## Finding the biaxial strain in the (11-20) plane that sets the density of AlCuSeS (R3m)

We look for the biaxial strain in the (11-20) plane that brings the density of AlCuSeS (R3m) to 4.191 g/cm³. A deviation of 0.008 g/cm³ is allowed. The method is PET-MAD-S 1.6, in UPET 0.3.1. The choice of setting is limited to -2.25, -1.5, -0.75 and 0 %.

At -0.75 %, the first run gives 4.209 g/cm³.

The result is too high. Recall that stretching a crystal usually lowers its density. We therefore try 0 % and get 4.169 g/cm³. The target 4.191 g/cm³ lies between the results for -0.75 % and 0 %. Neither result is within the tolerance. The closest is -0.75 %, with 4.209 g/cm³. A straight line between the two results reaches the target at about -0.41 %.